Biaxial strain in the (0001) plane as a route to a target mean nearest-neighbour distance in Ti4ZnPbN2 (P-6m2)

The question here is the biaxial strain in the (0001) plane at which Ti4ZnPbN2 (P-6m2) attains a mean nearest-neighbour distance of 2.274 Å, within 0.001 Å, and it is answered by calculations with LDA in VASP. Runs could be performed at -0.8, 0, +0.8 and +1.6 % and at no other settings.

At 0 %, the first run yields 2.262 Å. The value so far was too low. Since stretching a crystal usually moves its atoms apart, the next run moved to +1.6 %, which gave 2.274 Å. The result falls within the tolerance, which concluded the search.